Which of 11 crystals of space group I4/mmm has an isotopically pure lattice thermal conductivity at 300 K of 3.1 W/(m K), within 0.6 W/(m K)? We calculate the isotopically pure lattice thermal conductivity at 300 K of one candidate at a time with PBEsol in Quantum ESPRESSO. The following table collects the Debye temperature of each candidate, as known from earlier calculations.

| candidate | elastic Debye temperature (K) |
|---|---|
| Ba2ZnN2 | 253.2 |
| Na2HgO2 | 264.9 |
| Cs2HgO2 | 138.1 |
| Ca2ZnN2 | 478.5 |
| Rb2HgO2 | 173.5 |
| Mg2ZnO3 | 733.7 |
| Sr2HgN2 | 292.4 |
| Sr2ZnN2 | 350.4 |
| Sc2InN3 | 691.0 |
| Li2CN2 | 473.6 |
| K2MgF4 | 418.1 |

Among crystals of space group I4/mmm, a higher Debye temperature mostly goes with a higher isotopically pure lattice thermal conductivity at 300 K, according to earlier results. The search uses this to pick its next candidate.

The search starts with Mg2ZnO3. Its isotopically pure lattice thermal conductivity at 300 K is 18.4 W/(m K).

To bring the value down, we try Ba2ZnN2, with a Debye temperature of 253.2 K, which is lower. It returns 2.6 W/(m K).

This crystal fits the target, and the search finishes after two runs.